Calculations with PBE in VASP are used to find a pressure for InAlSb2 (R3m). At that setting, the minimum direct gap should equal 0.26 eV within 0.03 eV. Runs are possible at 0, 1, 2 and 4 GPa, and at no other setting.

At 2 GPa, the starting point, the value is 0.44 eV. So far the value is too high. To learn which way to go, we calculate at 4 GPa as well. This gives 0.67 eV.

The last two runs define a straight line. It meets the target at roughly 0.4 GPa. The closest setting available is 0 GPa, with a result of 0.18 eV. A straight line through the last two runs reaches the target at about 0.7 GPa. The nearest available setting is 1 GPa. It gives 0.32 eV. The settings 0 GPa and 1 GPa are neighbours, and the target of 0.26 eV lies between their results. Neither result is within the tolerance. The closest is 1 GPa, with 0.32 eV. A straight line between the two results reaches the target at about 0.6 GPa.

For reference, the runs are listed below in the order in which they were made.

| pressure (GPa) | minimum direct gap (eV) |
|---|---|
| 2 | 0.44 |
| 4 | 0.67 |
| 0 | 0.18 |
| 1 | 0.32 |